Shear strain between [11-20] and [0001] needed for a chosen mean nearest-neighbour distance in Ge2BiSbTe5 (R3m)

Which shear strain between [11-20] and [0001] brings the mean nearest-neighbour distance of Ge2BiSbTe5 (R3m) to 2.967 Å within 0.001 Å? Runs with rev-vdW-DF2 in VASP 6.6.1 answer this. The search is limited to 0, +1.5, +3 and +4.5 %. Runs at other settings are not possible.

A first calculation at 0 % returns 2.974 Å.

After a first run at the end of the range that came out too high, only one direction is left. +3 % gives 2.967 Å. The value is close enough. The search ends after two runs.